Calculations with HSE06@PBE in GPAW serve to find the biaxial strain in the (0001) plane at which the minimum direct gap of Zn3TeO6 (R3) equals 3.164 eV within 0.007 eV. The geometries come from an earlier relaxation with PBEsol. No settings other than -3.6, -2.4, -1.2 and 0 % were accessible to the calculations.

A first calculation at 0 % gives 3.097 eV. The first run, at the extreme end of the available settings, gives a value below the target, so only the settings on one side remain. The next is -2.4 %, which gives 3.183 eV. Since the target falls between the results at -2.4 % and 0 %, the next run is at -1.2 %, which gives 3.150 eV. The target of 3.164 eV lies between the results for the neighbouring settings -2.4 % and -1.2 %, yet neither comes within the tolerance. The closer is -1.2 %, with 3.150 eV, and a straight line between the two results reaches the target at about -1.7 %.

The runs described above are listed below in the order in which they were made.

```
strain (%)  minimum direct gap (eV)
0                             3.097
-2.4                          3.183
-1.2                          3.150
```